Here the search runs over crystals, not settings: 12 crystals of three elements, each calculated in turn with vdW-DF-cx in SIESTA, until one has a Fermi velocity of 3.587 ×10⁵ m/s within 0.200 ×10⁵ m/s. Before these calculations, the structures had been relaxed with a different method, PBE.

For guidance we use the mean atomic mass, which is known for all candidates:

| candidate | structure | mean atomic mass (u) |
|---|---|---|
| TaNbC2 | R-3m | 74 |
| Ti2AlGa | Pmmm | 48 |
| TiMoN2 | P-3m1 | 43 |
| Al2NiRu | P4/mmm | 53 |
| CoNiPt | Imm2 | 104 |
| NbVN2 | P3m1 | 43 |
| FeCuRe2 | Pmm2 | 123 |
| AlCu2Pt | Cmmm | 87 |
| FeCoB2 | Amm2 | 34 |
| ZrHfN2 | P-6m2 | 74 |
| VSiGe | I4mm | 51 |
| TiTaB2 | R-3m | 63 |

Earlier results show a rule for crystals of three elements: if the mean atomic mass is higher, the Fermi velocity is mostly higher too. The choice follows this rule. Candidate one is FeCoB2, and its Fermi velocity is 2.038 ×10⁵ m/s. Since the value is too low, the next candidate has a higher mean atomic mass: TiTaB2 with 63 u, giving 6.549 ×10⁵ m/s. To come down, we choose TiMoN2, whose mean atomic mass is lower, at 43 u. Its result is 3.581 ×10⁵ m/s. This crystal meets the target within the tolerance, and the search ends after three runs.